Finding the share of Pd replaced by Au that gives Cu2AgPd3Sn2 (Pm) a set density of states near the Fermi level

At which share of Pd replaced by Au does the density of states near the Fermi level of Cu2AgPd3Sn2 (Pm) come to 0.335 states/eV per atom, within 0.005 states/eV per atom? We find out with PBE in VASP. We restrict the search to the settings we can compute, which are 0, 33.3, 66.7 and 100 %.

At 33.3 % the calculation gives 0.369 states/eV per atom.
This is above the target. We do not yet know the direction, so a second run at 0 % follows. It yields 0.392 states/eV per atom.
Wrong direction. We switch to 100 % on the other side and get 0.292 states/eV per atom.
We draw a straight line through the last two results. It hits the target near 57 %. We run at 66.7 %, the closest setting, and get 0.333 states/eV per atom.
That is close enough to 0.335 states/eV per atom, and we stop here after four runs.

Read the table from top to bottom to follow the runs as they happened.

```
share replaced (%)  DOS within 0.4 eV of the Fermi level (states/eV per atom)
33.3                                                                    0.369
0                                                                       0.392
100                                                                     0.292
66.7                                                                    0.333
```